This search targets a density of 6.119 g/cm³, within 0.005 g/cm³, for GaN (wurtzite). The variable is the strain along [11-20] under uniaxial stress, and r2SCAN calculations in VASP supply each value. We restrict the runs to -1.2, 0, +1.2 and +2.4 %, and no intermediate settings are computed.

We begin at 0 % and obtain 6.080 g/cm³.

The value so far is too low. Since stretching a crystal usually lowers its density, the search moves to -1.2 %, which gives 6.118 g/cm³. This is within the tolerance of the target value, so the search ends.